The task was to find which of 10 crystals that contain zinc had a minimum direct gap of 1.068 eV, within 0.070 eV. The minimum direct gap was calculated with PW91 in SIESTA for one candidate at a time. For all candidates, the mean atomic mass was available in advance, as listed in the following table.

```
candidate          mean atomic mass (u)
Zn4HgS5 (R3m)                        62
ZnCdSeS (P3m1)                       72
LaZnPO (P4/nmm)                      63
ZnS2 (Pa-3)                          43
MgZnTe2 (Pmn2_1)                     86
MgZnIn4O8 (F-43m)                    48
Zn2TeS (P-4m2)                       73
MgZnO2 (R-3m)                        30
ScZnAlO4 (R3m)                       29
Zn2SeS (P3m1)                        60
```

Among crystals that contain zinc, earlier results indicated that the minimum direct gap was mostly smaller where the mean atomic mass was higher. The search was guided by this.

1. The search began with MgZnIn4O8. Its minimum direct gap was calculated as 1.411 eV.
2. Because the last result was too high, Zn2SeS, with a higher mean atomic mass of 60 u, was calculated next and gave 1.513 eV.
3. With Zn2SeS, the result moved away from the target although the rule of thumb suggested otherwise, so the mean atomic mass was not the only factor at work. The search continued. Because the last result was too high, ZnCdSeS, with a higher mean atomic mass of 72 u, was calculated next and gave 1.183 eV.
4. A linear estimate from the last two results placed the target near a mean atomic mass of 76 u. The closest remaining candidate was Zn2TeS (73 u), which gave 1.088 eV.

This crystal met the requirement, and no further candidates were checked.